Target: a maximum gap near the Fermi level of 2.58 eV, within 0.10 eV, from a pool of 12 sulfur-doped crystals. Each run covers one candidate, using HSE06 in the unnamed code. The table below lists the change in volume per atom for each candidate, as known from earlier calculations.

| candidate | crystal structure | defect | change in volume (%) |
|---|---|---|---|
| TiAl2O5 | Cmcm | S-doped, cell of 48 atoms | 4.59 |
| Ba2LaRuO6 | R-3 | S-doped, cell of 30 atoms | 3.51 |
| GaAgO2 | Pna2_1 | S-doped, cell of 32 atoms | 2.98 |
| Sr3Ti2O7 | I4/mmm | S-doped, cell of 48 atoms | 2.84 |
| InCuTe2 | I-42d | S-doped, cell of 32 atoms | −2.08 |
| SrSiO3 | cubic perovskite | S-doped, cell of 40 atoms | 9.10 |
| LaVO4 | P2_1/c | S-doped, cell of 24 atoms | 4.28 |
| BaWO4 | I4_1/a | S-doped, cell of 24 atoms | 4.94 |
| SiB3 | Imma | S-doped, cell of 32 atoms | 0.84 |
| Ba3SiO5 | I4/mcm | S-doped, cell of 36 atoms | 4.49 |
| Cu3PSe4 | Pmn2_1 | S-doped, cell of 32 atoms | −1.02 |
| CdTe | wurtzite | S-doped, cell of 36 atoms | −1.76 |

The choice is guided by earlier results for sulfur-doped crystals: where the change in volume per atom is larger, the maximum gap near the Fermi level is mostly larger as well.

A first run on S-doped TiAl2O5 yields 3.86 eV.

With the result too high, we turn to S-doped Sr3Ti2O7, which has a smaller change in volume per atom (2.84 %). Result: 2.89 eV.

The value lies above the target. Next is S-doped SiB3, whose change in volume per atom of 0.84 % is smaller, and it gives 1.27 eV.

After three runs, no untried candidate has a change in volume per atom between 0.84 % and 2.84 %, which is the range where the results and the search rule place the wanted crystal. Closest was S-doped Sr3Ti2O7, with 2.89 eV.